The following question is considered: at which biaxial strain in the (10-10) plane is a density of 5.788 g/cm³ obtained for ScTlS2 (P6_3/mmc), within 0.020 g/cm³? It is answered by calculations with PET-OMAD-S in UPET. The settings open to calculation are restricted to -2, -1, 0, +1 and +2 %.

At 0 %, the first run yields 5.875 g/cm³.
The value obtained so far is too high. Since stretching a crystal usually lowers its density, the next run is made at +2 %, which gives 5.724 g/cm³.
A linear estimate from the last two runs places the target at about +1.2 %. The run is therefore made at +1 %, the nearest available setting, and yields 5.799 g/cm³.
The deviation from the target of 5.788 g/cm³ is within the tolerance, so the search stops here, after three runs in all.